A crystal with a target maximum zone-centre phonon frequency without LO shift among crystals of space group I4/mcm

Among 9 crystals of space group I4/mcm, the aim is one with a maximum zone-centre phonon frequency without LO shift of 305.5 cm⁻¹, within 9.0 cm⁻¹. Candidates are calculated one after another with PET-OMAD-S in UPET.

Previous calculations provide the mean nearest-neighbour distance for all candidates, as follows:

| candidate | mean nearest-neighbour distance (Å) |
|---|---|
| GaInTe2 | 2.830 |
| Ta2Co | 2.543 |
| CuAg2 | 2.546 |
| Zr2Fe | 2.678 |
| BaTe2 | 3.052 |
| KInTe2 | 3.028 |
| InTlTe2 | 3.008 |
| Ta2Si | 2.590 |
| TaV4Si3 | 2.445 |

For crystals of space group I4/mcm, earlier results show a lower maximum zone-centre phonon frequency without LO shift mostly in those with a larger mean nearest-neighbour distance. The search follows this. The search begins with CuAg2, whose maximum zone-centre phonon frequency without LO shift is 286.9 cm⁻¹. The result is below the target, so I took Ta2Co, with a smaller mean nearest-neighbour distance of 2.543 Å. It gives 288.8 cm⁻¹. Too low. I moved to a smaller mean nearest-neighbour distance with TaV4Si3 (2.445 Å), which gives 488.6 cm⁻¹. The search is done and did not find the crystal. Judging from the rule and the three runs made, it should have a mean nearest-neighbour distance between 2.445 Å and 2.543 Å, and none of the candidates not yet tried lies between those values. Of what was computed, Ta2Co came closest at 288.8 cm⁻¹.